Matching a wanted mean nearest-neighbour distance within crystals that contain sodium

This search looks for a crystal with a mean nearest-neighbour distance of 2.1742 Å, within 0.0400 Å, among 13 crystals that contain sodium. Each candidate in turn gets an LDA calculation in CP2K. The following table gives the mean atomic mass of the candidates, known before the search.

\begin{tabular}{lrr}
\hline
candidate & structure & mean atomic mass (u) \\
\hline
Na4GeO3 & Cc & 27 \\
NaBiTe2 & I4\_1/amd & 122 \\
NaAgCl2 & P-3m1 & 50 \\
KNa2CuO2 & I4mm & 30 \\
Na3Sb & Pmm2 & 48 \\
NaBiS2 & I4\_1/amd & 74 \\
NaIn3Ag2S6 & C2/m & 65 \\
NaSbO3 & R-3 & 39 \\
NaBr & rock salt & 51 \\
NaYS2 & R-3m & 44 \\
NaCrO2 & R-3m & 27 \\
NaMnAs & P4/nmm & 51 \\
NaGaTe2 & I4/mcm & 87 \\
\hline
\end{tabular}

Among crystals that contain sodium, a higher mean atomic mass mostly goes with a larger mean nearest-neighbour distance, according to earlier results. The search uses this to choose among the candidates.

The first candidate is Na4GeO3, with a mean nearest-neighbour distance of 2.0385 Å.

This is too low, so the next candidate has a higher mean atomic mass: NaSbO3, at 39 u. It gives 2.0537 Å.

To bring the result up toward the target, we choose a higher mean atomic mass: NaYS2 with 44 u, giving 2.7330 Å.

The search closes without a result after three runs. To reach 2.1742 Å, the crystal needs mean atomic mass between 39 u and 44 u, according to the results so far and the search rule. The untried candidates all fall outside that range. Of the computed crystals, NaSbO3 gives the closest value, 2.0537 Å.